Calculations with PBE in GPAW 26.7.0 were used to determine the share of B replaced by Al for which BN (single layer) reaches an electron affinity of 1.16 eV, within 0.06 eV. The available runs are restricted to 0, 25, 50, 75 and 100 %, and intermediate settings were not computed.

Starting at 100 %, we obtain 2.41 eV. With the first run at an extreme setting giving too high a value, there was only one way to go, and 50 % was run next, giving 1.95 eV. Since the value moved toward the target without reaching it, we went on to 25 %, which yields 1.50 eV. From a straight line through the two latest points, the target should lie at about 6 %. The closest setting, 0 %, gives 1.16 eV. This is within the tolerance, which ends the search after four runs.

A complete list of these runs, in the order in which they were made, is given in the table that follows.

| share replaced (%) | electron affinity (eV) |
|---|---|
| 100 | 2.41 |
| 50 | 1.95 |
| 25 | 1.50 |
| 0 | 1.16 |